For Ti2RuMo2 (I4/mmm), the question is which strain along [100] under uniaxial stress yields a mean nearest-neighbour distance of 2.669 Å, within 0.001 Å. The answer is sought through r2SCAN calculations performed with VASP 6.6.1. The runs were restricted to -2.4, -1.2, 0, +1.2 and +2.4 %, and no other settings can be evaluated.

At 0 %, the initial calculation yields 2.663 Å. At this stage the result is too low. It is known that stretching a crystal usually moves its atoms apart. The search therefore moves to +2.4 %, where the value is 2.675 Å.

From the last two runs, a linear estimate puts the target at approximately +1.2 %. The nearest setting that can be used is +1.2 %, which gives 2.669 Å. This lies within the tolerance, and the search ends here.